Calculations with PBE in VASP 6.6.1 were used to find the biaxial strain in the (110) plane at which Cu2O (Pn-3m) attains a band gap of 0.369 eV, within 0.005 eV. Calculations can be performed only at the following settings: 0, +0.8, +1.6 and +2.4 %.

The calculation at +0.8 %, the first of the series, gave 0.436 eV.

As the value was too high and the direction of change was not yet known, a second run was made at +1.6 %. It gave 0.403 eV.

A linear estimate from the last two runs places the target near +2.42 %. The run was made at +2.4 %, the closest setting available, and gave 0.366 eV.

The value agrees with the target of 0.369 eV within the tolerance, and the search was therefore stopped after three runs.